Here we look for a pressure that brings the shear modulus of Rh (fcc) to 194.14 GPa. The tolerance is 2.00 GPa. The runs use PBEsol in VASP. The calculations can be done at 0, 5, 10, 15 and 20 GPa. No other settings are available.

Our first setting is 0 GPa. It gives 175.39 GPa. The first run sat at one end of the settings, and the value was too low. There is nowhere to go but the other way. So the next run uses 5 GPa, which gives 185.48 GPa. Draw a straight line through the last two results. It hits the target near 9.3 GPa. We run at 10 GPa, the closest setting we have, and get 195.18 GPa. Good, that is within the tolerance. No more runs are needed.